**Share of Si replaced by Sn needed for a chosen lattice parameter a in Si (P6_3/mmc)**

This search finds the share of Si replaced by Sn for which the lattice parameter a of Si (P6_3/mmc) equals 3.87 Å within 0.04 Å. Calculations: PBE, the unnamed code. The available settings are 0, 25, 50, 75 and 100 %. No other settings can be run.

First run: 50 %, giving 4.28 Å. That is too high. We need a second point to see the trend and choose 0 %. The result is 3.85 Å.

The value is close enough. The search ends after two runs. An interpolation between runs puts exactly 3.87 Å at about 2.3 %.